The aim of this experiment is to find the share of Pb replaced by Mg at which PbSe (rock salt) has a volume per atom of 29.0 Å³, with a tolerance of 0.4 Å³. The runs use SCAN in VASP. The possible settings for a run are limited to 0, 25, 50, 75 and 100 %, so the answer has to be found among these values.

The first run, at 50 %, gives 25.4 Å³. This is too low. One run does not show which way to move, so a second run is made at 25 %. It gives 27.4 Å³. Assuming a straight-line dependence through the last two runs, the target would be met at about 5 %. At 0 %, the nearest available setting, the result is 29.1 Å³. This value satisfies the tolerance, so the protocol stops at this point.